The question was at which biaxial strain in the (0001) plane the band gap of ZrCdB2O6 (R-3) reaches 5.26 eV, to within 0.02 eV. I've tried to answer it with HSE06@PBE calculations in GPAW. The structures had already been relaxed with PBE before any of these calculations. I should mention that I'm limited to -1, 0, +1 and +2 %, and runs at any other setting aren't possible.

To begin with I did a run at 0 % and got 5.50 eV. Too high, then, though from one point there's no telling which way to go. I therefore did a second run at +1 %, which came out at 5.39 eV. Going by a straight line through the two most recent runs, the target should lie near +2.2 %. I used the nearest available setting, +2 %, which gave 5.25 eV. That falls within the tolerance, so no further runs were needed.